# Finding the strain along [001] under uniaxial stress that gives Be4CdTe5 (I-4m2) the wanted volume per atom

The task here is to find the strain along [001] under uniaxial stress at which Be4CdTe5 (I-4m2) has a volume per atom of 24.80 Å³, allowing 0.02 Å³ either way. The calculations use r2SCAN in the unnamed code. I can only run the calculation at the following settings: -1.6, -0.8, 0, +0.8 and +1.6 %.

A run at 0 % comes first, and it yields 24.88 Å³.

My result is too high at this point. Since stretching a crystal usually gives it more volume, the next setting should be -0.8 %. It gives 24.81 Å³. The result is close enough to the target, so I end the search after two runs.